Searching among crystals of space group P-4m2 for a chosen maximum zone-centre phonon frequency without LO shift

Which of 14 crystals of space group P-4m2 reaches a maximum zone-centre phonon frequency without LO shift of 584 cm⁻¹, within 20 cm⁻¹? To answer this, I computed the maximum zone-centre phonon frequency without LO shift of one candidate at a time with r2SCAN in the unnamed code. The following table gives the previously calculated volume per atom for each candidate.

\begin{tabular}{lr}
\hline
candidate & volume per atom (Å³) \\
\hline
B2AsN & 9.5 \\
Ga3AsP2 & 21.0 \\
LiAl3As2Se2 & 23.0 \\
GaIn3Sb2As2 & 30.3 \\
GePb4C3 & 21.8 \\
TaSiC2 & 12.3 \\
In2SbP & 30.2 \\
AlInAs2 & 25.5 \\
NbBiO4 & 12.5 \\
ZrGeO4 & 10.7 \\
YTaO4 & 11.4 \\
ZnHgTeS & 27.0 \\
ZnSnAs2 & 25.3 \\
Zn2SeS & 21.1 \\
\hline
\end{tabular}

The choice of candidates was guided by earlier results for crystals of space group P-4m2, in which a larger volume per atom was mostly accompanied by a lower maximum zone-centre phonon frequency without LO shift.

The search opened with ZrGeO4, which yielded 713 cm⁻¹. The value exceeds the target. I therefore chose a candidate with a larger volume per atom, namely NbBiO4 (12.5 Å³), and obtained 591 cm⁻¹. This agrees with 584 cm⁻¹ within the tolerance, so no further candidates needed to be examined.